## On the pressure needed for a given change in volume per atom in ZnSe (wurtzite)

For ZnSe (wurtzite), the aim is a change in volume per atom of −1.45 %, within 0.20 %, and the pressure needed for it is sought through calculations with PET-OMAD-S in UPET. Runs could be performed at 1, 2, 3 and 4 GPa and at no other settings.

Starting at 2 GPa, the value obtained is −2.89 %. Since the value is too low and a single run gives no direction, a second one follows at 4 GPa, yielding −5.47 %. Drawing a straight line through the last two results puts the target near 0.9 GPa, so the next run is at 1 GPa, the closest setting available. It gives −1.49 %. The result falls within the tolerance, which concluded the search.